Search over strain along [001] under uniaxial stress for a wanted transverse strain of AlAs (zinc blende)

The transverse strain of AlAs (zinc blende) is to reach 0.9 % within 0.1 %. The strain along [001] under uniaxial stress needed is found by calculations with CHGNet 0.3.0 in the chgnet package. Calculations can be run at -2.4, -1.2, +1.2 and +2.4 % and at no other settings.

At +2.4 % the value is -1.1 %. The result is too low, and a crystal that is stretched in one direction usually shrinks across it. The search therefore continues with -1.2 %, giving 0.5 %. A straight line through the last two runs reaches the target at about -2.1 %. The nearest available setting, -2.4 %, gives 0.9 %. That matches 0.9 % within tolerance, and the search stops here, after three runs.

The runs described above, in order:

```
strain (%),transverse strain (%)
2.4,-1.1
-1.2,0.5
-2.4,0.9
```